# A search of crystals of space group Imm2 that contain selenium for a given volume per atom

Which of 9 crystals of space group Imm2 that contain selenium has a volume per atom of 28.18 Å³, within 0.30 Å³? To find out, the volume per atom was calculated for one candidate after another with PBEsol in VASP 6.6.1.

The mean atomic mass was already available for all the candidates and is listed below.

\begin{tabular}{lr}
\hline
candidate & mean atomic mass (u) \\
\hline
Cd7Se6S & 92 \\
Al2SeS2 & 39 \\
BeCd4Te3Se2 & 100 \\
CaZn2SeS2 & 52 \\
Mn3Te2Se & 83 \\
Zn7Se6S & 69 \\
Zn2HgTe2Se & 111 \\
Hg7Se6S & 136 \\
ScSbTe2Se & 100 \\
\hline
\end{tabular}

Previous results indicate that, for crystals of space group Imm2 that contain selenium, those with a higher mean atomic mass tend to have a larger volume per atom as well. I used this to select the candidates. The first candidate is ScSbTe2Se, and its volume per atom comes out as 27.32 Å³. As this is too low, a crystal with a higher mean atomic mass was needed, and Zn2HgTe2Se, at 111 u, gives 28.15 Å³. This lies close enough to the target of 28.18 Å³, so the search ended with this crystal after two runs.